**A search among films that contain aluminium for a given electron affinity**

The task is to identify, among 8 films that contain aluminium, one with an electron affinity of 4.51 eV within 0.05 eV. Calculations with PBE0@PBE in GPAW are carried out for one candidate at a time. Prior to these calculations, the crystal structures had been relaxed with LDA.

The band gap of each candidate is known from earlier calculations and is listed below.

```
candidate        crystal structure    film  band gap (eV)
Ga3AlAs4(010)                   Cm   4.0 Å          3.228
InAlN2(11-20)                 P3m1   4.9 Å          2.527
NaAlSeS(11-20)                 R3m   5.4 Å          3.417
AlGaO3(100)                   C2/m  11.5 Å          5.905
Al3GaSbAs3(010)                 Cm   4.1 Å          2.986
Al2InAs3(100)                I-4m2   4.1 Å          2.965
Al3Sb2As(010)                 Imm2   6.3 Å          1.271
AlGaSbAs(11-20)                R3m   8.3 Å          1.992
```

Within films that contain aluminium, earlier results suggest that the electron affinity is mostly smaller where the band gap is larger. The candidates are chosen with this in mind.

The first candidate is NaAlSeS(11-20), whose electron affinity comes out as 2.17 eV. The last result is too low, so a crystal with a smaller band gap was taken next: Al3Sb2As(010), with a band gap of 1.271 eV. It gave 4.54 eV. The result matches the target of 4.51 eV, so this is the crystal that was looked for.